### Matching a set value of volume per atom in a screen of crystals of space group C2/m

It was to be determined which of 12 crystals of space group C2/m has a volume per atom of 14.07 Å³ within 0.20 Å³. Candidates were calculated one after the other using VASP at the PBE+U level.

The following table lists the candidates together with their known mean atomic mass.

\begin{tabular}{lr}
\hline
candidate & mean atomic mass (u) \\
\hline
Ti7Cr2Tl2O19 & 38.4 \\
K2Ta4Mn2O13 & 53.3 \\
Na2VMnO4 & 27.0 \\
GdAgSi2 & 80.3 \\
Sr2NiP2O8 & 32.6 \\
Ba3Ta2FeO9 & 64.9 \\
KGdPdO3 & 58.5 \\
K3Mn2SbO6 & 37.1 \\
Li2GdZn9 & 63.3 \\
Li6V2NiF18 & 20.2 \\
Li3Mn5Tl4O12 & 54.4 \\
Cr3NiCu4O8 & 37.3 \\
\hline
\end{tabular}

For crystals of space group C2/m, it was found earlier that the volume per atom is mostly larger where the mean atomic mass is higher. This trend is used in selecting candidates. Li3Mn5Tl4O12 was calculated first, yielding a volume per atom of 12.33 Å³. The value falls short of the target. Accordingly, Ba3Ta2FeO9, whose mean atomic mass is higher at 64.9 u, was calculated next and yielded 14.21 Å³. This crystal meets the tolerance and is recorded as the result of the search, which required two runs.